The aim is to find, among 11 selenium-doped crystals, one with a substitution energy of 0.9 eV, within 0.2 eV. We calculate the substitution energy for one candidate at a time with PBEsol in Quantum ESPRESSO 7.5. The change in volume per atom of every candidate is already known from earlier calculations:

```
candidate      crystal structure                      defect  change in volume (%)
HgTe                 zinc blende  Se-doped, cell of 32 atoms                 -1.10
KCl                    rock salt  Se-doped, cell of 32 atoms                  1.41
InPd5P                    P4/mmm  Se-doped, cell of 28 atoms                  1.47
Si3N4                     P6_3/m  Se-doped, cell of 28 atoms                  5.14
TaNb2N3                    P-6m2  Se-doped, cell of 24 atoms                  5.18
Sr3Sc2Cu2S2O5             I4/mmm  Se-doped, cell of 28 atoms                  1.36
Zr2CS                   P6_3/mmc  Se-doped, cell of 32 atoms                  0.83
AlAgO2                  P6_3/mmc  Se-doped, cell of 32 atoms                  5.52
Ga6AsP5                     P3m1  Se-doped, cell of 36 atoms                  1.46
TaNbN2                      Pmm2  Se-doped, cell of 24 atoms                  5.23
GaInN2                       R3m  Se-doped, cell of 28 atoms                  5.63
```

In earlier results for selenium-doped crystals, the ones with a larger change in volume per atom have mostly had a higher substitution energy too. We use this to pick the next candidate.

We start with Se-doped HgTe, which gives -0.1 eV.

Too low. We move to a larger change in volume per atom and try Se-doped Zr2CS (0.83 %), which gives 0.8 eV.

That matches the target of 0.9 eV, so the search ends here.